The aim is to find the pressure that brings the density of Zr5TaC4 (P3m1) to 7.43 g/cm³, with a tolerance of 0.01 g/cm³. Runs were done with PBE in VASP 6.6.1. Apart from 0, 1.5, 3 and 4.5 GPa, no settings are accessible to the runs.

A first calculation was made at 3 GPa, giving 7.51 g/cm³. The value so far is too high. Since pressure raises the density, the next run uses 0 GPa, which gives 7.35 g/cm³. A linear estimate from the last two runs puts the target at about 1.5 GPa. The closest setting available, 1.5 GPa, was used and gives 7.43 g/cm³. This falls within the tolerance, so the search is complete after three runs.

The runs are summarized in the following table, in chronological order.

```
pressure (GPa),density (g/cm³)
3,7.51
0,7.35
1.5,7.43
```